# Computational screening of crystals that contain sulfur by longitudinal speed of sound

Which of 13 crystals that contain sulfur has a longitudinal speed of sound of 6.28 km/s, within 0.09 km/s? We calculate longitudinal speed of sound for one candidate at a time, at the PBE level with VASP 6.6.1. Earlier calculations give the volume per atom of each candidate, as listed below.

```
candidate	structure	volume per atom (Å³)
Ba2SeS	P4/mmm	35.071
Cd2TeS	P-4m2	30.893
PbS	NiAs type	27.271
Pb5Se4S	Immm	29.462
V3S2	R32	14.373
KAg2PS4	I-42m	23.427
WS3	P6/mmm	28.003
LaS	rock salt	25.385
NaS	P-62m	22.860
Mg2CdHgTe3S	Pmm2	32.556
CaLu2S4	spinel	25.954
CdHg3Te3S	Pmm2	34.078
NaInS	P4/mmm	27.939
```

Guided by earlier results for crystals that contain sulfur, in which a larger volume per atom mostly accompanies a lower longitudinal speed of sound, the search picks candidates accordingly.

Starting with CdHg3Te3S yields 2.81 km/s.

Since the value is too low, V3S2 is tried next, having a smaller volume per atom of 14.373 Å³. It yields 6.31 km/s.

Since this agrees with the target of 6.28 km/s, the search ends with this crystal.